For RuSi (P2_13), we look for the biaxial strain in the (111) plane that brings the mean nearest-neighbour distance to 2.3840 Å, allowing a tolerance of 0.0009 Å. Each run is a calculation with r2SCAN in the unnamed plane-wave code. It is worth stating the constraint explicitly: the only settings available for runs are -0.75, 0, +0.75 and +1.5 %.

A first run at 0 % yields 2.3781 Å. The value so far is too low. Since stretching a crystal usually moves its atoms apart, the next setting should lie on the side this indicates, and so we take +1.5 %, which gives 2.3869 Å.

If we draw a straight line through the last two points, it meets the target near +1.01 %. We take +0.75 %, the closest setting we have, and obtain 2.3824 Å. No setting delivers a result within the tolerance. The target of 2.3840 Å is bracketed by the adjacent settings +0.75 % and +1.5 %, but neither one is close enough. We therefore report +0.75 %, with 2.3824 Å, as the nearest, and note that a linear estimate puts the target at about +1.02 %.

It helps to have the runs side by side, so here they are in the order in which they were performed.

```
strain (%)  mean nearest-neighbour distance (Å)
0                                        2.3781
1.5                                      2.3869
0.75                                     2.3824
```